Calculations with HSE06 in the unnamed code were run to find the thickness of a film with (11-20) faces that brought the band gap of ZnTe (P6_422) to 1.31 eV within 0.01 eV. No runs could be made outside the settings 5, 7.1, 9.2 and 11.4 Å.

Run one was done at 5 Å and gave 1.89 eV.

The initial setting was at one end of the range, and the result was too high. All remaining candidates lay on one side of it. The next run used 9.2 Å and gave 1.31 eV.

That value lay within the tolerance, and the search was closed.